### Which of the crystals of 5 elements has the wanted effective electron mass

The aim is to find, among 11 crystals of 5 elements, one with an effective electron mass of 0.18 mₑ, within 0.02 mₑ. Candidates are calculated one at a time with AM05 in SIESTA 5.4.2. Structures used here come from an earlier relaxation with PBEsol.

Each candidate's band gap, known from earlier calculations, is given in the following table.

\begin{tabular}{lr}
\hline
candidate & band gap (eV) \\
\hline
BaAlGaH2O3 (P-62c) & 2.7 \\
Mg8Hg4Te7Se4S (P3m1) & 0.6 \\
RbKY2Cd2As4 (Cm) & 0.7 \\
HfSiGeSnO8 (I-4) & 2.6 \\
BaSrHfTiO6 (P4/mmm) & 1.8 \\
ZrHfSn2Pb4O12 (Amm2) & 2.2 \\
BaAlGaCl2O3 (P-62c) & 3.2 \\
Al2Ga3InAs4N2 (Cm) & 0.8 \\
Al2Ga3InAs2N4 (P1) & 1.3 \\
ScAlGaInO6 (R3) & 3.1 \\
Mg8Hg4TeSe4S7 (P3m1) & 0.9 \\
\hline
\end{tabular}

Earlier results for crystals of 5 elements show that those with a larger band gap mostly have a larger effective electron mass, and this guides the choice.

For the first candidate, BaAlGaH2O3, the result is 1.14 mₑ. Since the result is too high, Mg8Hg4Te7Se4S is chosen for its smaller band gap (0.6 eV). It gives 0.08 mₑ. From a linear estimate through the last two results, the target lies near a band gap of 0.8 eV. The closest remaining candidate is Al2Ga3InAs4N2, at 0.8 eV, giving 0.08 mₑ. Al2Ga3InAs2N4 follows, as its band gap of 1.3 eV is larger and the last result was too low. The result is 0.13 mₑ. The last two results, joined by a straight line, suggest a band gap near 1.8 eV. Next is BaSrHfTiO6 (1.8 eV), the closest remaining, with 0.65 mₑ. After five runs, no crystal matching the target of 0.18 mₑ was found. The results and the search rule place the required band gap between 1.3 eV and 1.8 eV. No remaining candidate lies in this interval. Closest so far: Al2Ga3InAs2N4, with 0.13 mₑ.